The aim is the shear strain between [100] and [001] at which TaW2MoS8 (Pmm2) has a mean nearest-neighbour distance of 2.401 Å (tolerance 0.001 Å). Runs were done with PBE+D3(BJ) in GPAW 26.7.0. The setting can only take the values 0, +2.25, +4.5 and +6.75 %.

First run, at 0 %: 2.413 Å. Too high at the extreme setting means the remaining settings are all on one side. The next run uses +2.25 % and returns 2.407 Å. A straight line through the last two runs hits the target at about +4.5 %. The nearest available setting is +4.5 %, which gives 2.401 Å. That is within the tolerance of the target, so the search stops here after three runs.